Question: which of the 13 crystals that contain hafnium has a volume per atom of 18.2 Å³, within 0.4 Å³? The volume per atom is calculated with r2SCAN in the unnamed code, one candidate at a time. The table gives the known mean atomic mass of each candidate.

| candidate | structure | mean atomic mass (u) |
|---|---|---|
| Ca2ZrHfO6 | P4/mmm | 45 |
| ZrHfTi2Si4 | Pmmm | 60 |
| Zr2HfN3 | Cm | 67 |
| ZrHfO4 | P4/mmm | 56 |
| HfMoC | R3m | 95 |
| HfTaGe | I4/mmm | 144 |
| Hf2SiGeO8 | I-4m2 | 49 |
| HfWS4 | Imma | 82 |
| ZrHfSiGeO8 | I-4 | 42 |
| Zr3Hf2N5 | R-3m | 70 |
| Hf4CN2 | I4/mmm | 108 |
| Hf3SnO8 | Amm2 | 65 |
| Zr2HfTiSe8 | P-4m2 | 87 |

For crystals that contain hafnium, earlier results indicate that mean atomic mass and volume per atom mostly rise together: a higher mean atomic mass usually means a larger volume per atom. The next candidate is picked on this basis. First, ZrHfO4. Result: 10.9 Å³. Too low, so a crystal with a higher mean atomic mass is next: HfMoC, with mean atomic mass 95 u. It gives 14.2 Å³. The linear estimate for the mean atomic mass is about 142 u, and of the remaining candidates HfTaGe comes nearest, with 144 u. It gives 18.2 Å³. The result matches the target 18.2 Å³, so this is the crystal looked for. The search stops after three runs.